At which biaxial strain in its plane does the electron affinity of NaNbCl6 (single layer) reach 5.331 eV, within 0.004 eV? Calculations with PBE in CP2K answer this. The crystal structures come from an earlier relaxation with PBEsol. Only the settings -3, -1.5, 0, +1.5 and +3 % are available for a run, and the search stays within them.

At +1.5 %, the first calculation yields 5.405 eV. The value is too high, but one run cannot tell us the direction. So we try 0 % and obtain 5.388 eV.

We continue in the same direction to −1.5 %, since the last step did not go far enough. The result is 5.361 eV. A linear estimate gives about −3.2 %. Since −3 % is the nearest available setting, we run it and get 5.333 eV. This meets the target of 5.331 eV within the tolerance, after four runs in total.